The aim is to find, among 10 crystals of four elements, one with an effective electron mass of 0.26 mₑ (tolerance 0.05 mₑ). Each candidate is calculated in turn with r2SCAN+rVV10 in VASP 6.6.1. Geometries come from an earlier relaxation with r2SCAN.

Earlier calculations give the following minimum direct gaps for the candidates:

```
candidate	structure	minimum direct gap (eV)
Zr2NiPtGe2	P-4m2	0.829
Al2Ga3InAs6	P3m1	0.724
K2VAgS4	Fddd	1.629
K2AgSbS4	Fddd	2.147
MgZnSi2As4	I-4	1.441
ZrHfSiO6	P3m1	2.858
NaZr2BiO6	R3	3.685
Al4As2PN	Cm	0.379
Sr2HfTiO6	Pmm2	3.081
Mg3Zn3Cd2O8	Cm	1.002
```

In crystals of four elements, the minimum direct gap and effective electron mass have mostly moved together in earlier results: a larger minimum direct gap, a larger effective electron mass. That is used to pick the next candidate. The first run, for Sr2HfTiO6, gives 1.33 mₑ. Too high. Moving to a smaller minimum direct gap, I ran K2AgSbS4 (minimum direct gap 2.147 eV) and got 0.39 mₑ. A straight line through the last two results puts the target at a minimum direct gap of about 2.018 eV. The closest remaining candidate is K2VAgS4 (1.629 eV), which gives 4.64 mₑ. K2VAgS4 goes the wrong way relative to the trend. Minimum direct gap alone does not decide the outcome. Since the value is too high, a smaller minimum direct gap is needed. Al4As2PN, with 0.379 eV, gives 0.23 mₑ. This crystal meets the target within the tolerance. Total: four runs.